The goal is a band gap of 0.78 eV, within 0.10 eV, among 11 crystals that contain selenium. Each candidate is calculated in turn, using r2SCAN in GPAW.

Earlier calculations give the formation energy of each candidate, listed below.

```
candidate     structure  formation energy (eV/atom)
InAu2BSe4           I-4                       -0.17
MgZn3SeS3            Pm                       -1.12
Pd4SeS7              R3                       -0.28
Ge4Sn3Te6Se          Cm                       -0.14
Cs4TiSe4          P-43m                       -1.44
GaCuSiSe4          Aem2                       -0.50
Cd6HgTe6Se           Cm                       -0.54
Mg2ZnCdSeS3          Cm                       -1.24
MgZnCd3Te4Se       C222                       -0.69
Zr2SeC         P6_3/mmc                       -1.43
InCd2AgSe4        I-42m                       -0.64
```

Guiding the search is a trend seen earlier in crystals that contain selenium, whose members with a higher formation energy mostly show a smaller band gap.

A first run on MgZnCd3Te4Se yields 1.44 eV.

With the result too high, we turn to Pd4SeS7, which has a higher formation energy (-0.28 eV/atom). Result: 0.00 eV.

A linear estimate based on the last two results gives a formation energy of about -0.50 eV/atom. Of the remaining crystals, GaCuSiSe4 is closest at -0.50 eV/atom, and its result is 0.66 eV.

A straight line through the last two results puts the target at a formation energy of about -0.54 eV/atom. Of the candidates left, Cd6HgTe6Se comes nearest with -0.54 eV/atom, and it gives 0.80 eV.

This crystal is the one sought, so the search ends after four runs.